Target: a lattice parameter a of 3.8854 Å for SiGe5 (I-4m2), within 0.0030 Å. The pressure is varied. Runs use LDA in CP2K. Runs are available only at 0, 1.5, 3 and 4.5 GPa.

At 0 GPa, the first run gives 3.9327 Å. The value is too high, and pressure usually shortens the lattice parameters. So 3 GPa comes next. It gives 3.8863 Å. That is close enough to 3.8854 Å. Search done after two runs.